# Finding a specified density among crystals that contain aluminium

This protocol describes a search through 10 crystals that contain aluminium for a density of 3.809 g/cm³, within 0.100 g/cm³. The candidates are calculated one by one with UPET at the PET-OMat-S level.

For every candidate, the mean atomic mass is known beforehand. It is given in the following table.

```
candidate    structure  mean atomic mass (u)
Al3Ga2As3P2       Imm2                  50.7
Li2AlGa2As        P3m1                  42.5
Al2GaSbP2         P3m1                  51.2
Al2GaP2N          P3m1                  33.3
AlFeNiPt         F-43m                  84.2
AlAs          P4_2/mnm                  51.0
Na2Al2SiGe        P4mm                  33.4
YAlIn2N4          C2/m                  50.2
Zr4Al2CN          P312                  55.6
Y2Sc2AlN5          R3m                  36.5
```

Earlier results for crystals that contain aluminium show that those with a higher mean atomic mass mostly have a higher density. This guides the choice of the next candidate.

1. Run 1: Na2Al2SiGe, which gives 2.602 g/cm³.
2. Since we are below the target, we move to a higher mean atomic mass. Li2AlGa2As, at 42.5 u, gives 3.859 g/cm³.

That meets the target of 3.809 g/cm³, so the search stops with this crystal.